## Crystals that contain palladium with a prescribed formation energy

Among 11 crystals that contain palladium, the one sought has a formation energy of -0.37 eV/atom, allowing 0.02 eV/atom. Its formation energy is obtained candidate by candidate with MACE-MPA-0 in MACE 0.3.16.

Earlier calculations give the volume per atom of each candidate, as listed below.

| candidate | volume per atom (Å³) |
|---|---|
| Co2PdB (Pnma) | 10.57 |
| PdPt5Si5Ge (Pmm2) | 14.68 |
| NiPd (P4mm) | 13.26 |
| InPd (CsCl type) | 17.84 |
| MnFe4Pd5 (P2/m) | 14.23 |
| Ti2Pd (I4/mmm) | 16.00 |
| Au2PdPt (P2/m) | 16.64 |
| SrPd5 (P6/mmm) | 19.27 |
| CoPdGe (P3m1) | 14.06 |
| Co2Pd3Si10 (I4/mmm) | 14.95 |
| ThHfPd6 (P6_3/mmc) | 17.46 |

For crystals that contain palladium, earlier results show that the formation energy is mostly lower where the volume per atom is larger. This rule guides which candidate comes next.

The search opens with Co2PdB, whose formation energy comes out as -0.13 eV/atom. Too high a value calls for a larger volume per atom. The candidate NiPd, with 13.26 Å³, is calculated next and gives 0.02 eV/atom. NiPd does not follow the rule of thumb: its result lies further from the target. The volume per atom is only part of the picture. Since the result exceeds the target, Au2PdPt follows, its volume per atom being larger at 16.64 Å³. The result is -0.01 eV/atom. With the result too high, SrPd5 is chosen for its larger volume per atom of 19.27 Å³. It returns -0.38 eV/atom. This crystal matches the target of -0.37 eV/atom and is the one that was looked for. The search ends after four runs.